Searching crystals of three elements for a target band gap

Among 12 crystals of three elements, which one has a band gap of 4.892 eV, within 0.200 eV? We calculate the band gap one candidate at a time with HSE06@PBE in GPAW. The starting point is a set of structures relaxed with PBEsol, a different method from the one behind these results. Here is the mean atomic mass for each candidate, known before we start:

| candidate | structure | mean atomic mass (u) |
|---|---|---|
| Cd4Te3S | P-43m | 108 |
| GaB3P4 | P-43m | 28 |
| SrCaO2 | P-6m2 | 40 |
| Zr3HfSe8 | P-43m | 90 |
| CdSe2O5 | C2/c | 44 |
| Cs2PtF6 | Fm-3m | 64 |
| YAlO3 | P6_3/mmc | 33 |
| K2AgAs | Cmcm | 65 |
| Na3ClF2 | C2/m | 24 |
| Hf2Si3C5 | P3m1 | 50 |
| YAlO3 | R-3c | 33 |
| Y3AlO6 | R3 | 39 |

Among earlier results for crystals of three elements, those with a higher mean atomic mass mostly have a smaller band gap, so that is what guides the choice here.

We start with YAlO3 (R-3c), and its band gap comes out as 7.050 eV. We're above the target, so we pick Cs2PtF6, whose mean atomic mass of 64 u is higher. That gives 4.899 eV. So this is the crystal we were looking for.